# Sn3Te2Se4 (P-3m1): biaxial strain in the (0001) plane required for a target strain normal to the plane

The task is to find the biaxial strain in the (0001) plane that brings the strain normal to the plane of Sn3Te2Se4 (P-3m1) to 1.1 %, within 0.3 %, with PBE+D3(BJ) calculations in VASP. Runs could be performed at -2, -1, +1 and +2 % and at no other settings.

The first run, at +2 %, gives -3.6 %. It is known that a crystal that is stretched in a plane usually gets thinner across it. As the current value is too low, the next run uses -1 % and gives 1.2 %. This lies within the tolerance, and the search ends after two runs.